# PbTiO3 (P4mm): finding the strain along [110] under uniaxial stress that gives the wanted maximum zone-centre phonon frequency without LO shift

Here we look for a strain along [110] under uniaxial stress that brings the maximum zone-centre phonon frequency without LO shift of PbTiO3 (P4mm) to 672 cm⁻¹. The tolerance is 3 cm⁻¹. The runs use r2SCAN in VASP 6.6.1. The calculations can be done at -1.6, -0.8, 0, +0.8 and +1.6 %. No other settings are available.

The first run, at 0 %, gives 710 cm⁻¹. Too high. We do not yet know which way the setting should move. A second run at -0.8 % gives 726 cm⁻¹. Using a straight line through the last two runs, we expect the target near +1.90 %. The closest setting is +1.6 %, and it gives 673 cm⁻¹. The search ends here, after three runs, since this result meets the target within the tolerance.